The aim is to find, among 10 crystals of space group P-4m2 that contain oxygen, one whose minimum direct gap equals 3.6 eV within 0.1 eV. Candidates are calculated one at a time with PBEsol, using VASP 6.6.1.

The mean nearest-neighbour distance of each candidate is known from earlier calculations and is listed below.

```
candidate,mean nearest-neighbour distance (Å)
Zr3TiO8,2.0307
MgZn3O4,1.9722
ZrSiO4,1.8865
ZrGeO4,1.9506
ZrSnO4,2.0467
ZrHf2TiO8,2.0216
MgCd3O4,2.1189
Zr2Hf4SiGeO16,1.8632
Cs2K3NaTeO2,2.6997
HfSnO4,2.0375
```

The choice of candidates follows a trend from earlier results for crystals of space group P-4m2 that contain oxygen: a larger mean nearest-neighbour distance mostly comes with a smaller minimum direct gap. HfSnO4 is calculated first and gives a minimum direct gap of 2.0 eV. Being below the target, the result calls for a smaller mean nearest-neighbour distance. The next candidate, Zr2Hf4SiGeO16 at 1.8632 Å, gives 3.9 eV. A straight line through the two most recent results meets the target at a mean nearest-neighbour distance near 1.8907 Å. The nearest remaining candidate, ZrSiO4 with 1.8865 Å, gives 2.2 eV. The search ended without a match. The results so far and the rule that guided the search place the wanted crystal at a mean nearest-neighbour distance between 1.8632 Å and 1.8865 Å, but none of the untried candidates falls in that range. The closest value came from Zr2Hf4SiGeO16, at 3.9 eV.